# Searching over biaxial strain in the (0001) plane for a target strain normal to the plane in Na3Sb (P6_3/mmc)

Using PET-OMAD-S in UPET, I searched for the biaxial strain in the (0001) plane that brings the strain normal to the plane of Na3Sb (P6_3/mmc) to -0.272 %, within 0.030 %. The settings are limited to -1.5, -0.75, +0.75 and +1.5 %, so any run has to use one of them.

I began with a run at -1.5 % and got 0.321 %.

At this point the result was too high. It is known that a crystal that is stretched in a plane usually gets thinner across it, and that told me which side to search on. The next setting was -0.75 %, with a result of 0.159 %.

Drawing a straight line through the last two results, I expected the target near +1.25 %. The closest setting I could use was +1.5 %, which gave -0.279 %.

Since this lies within the tolerance, no further runs were needed. The search took three runs in total.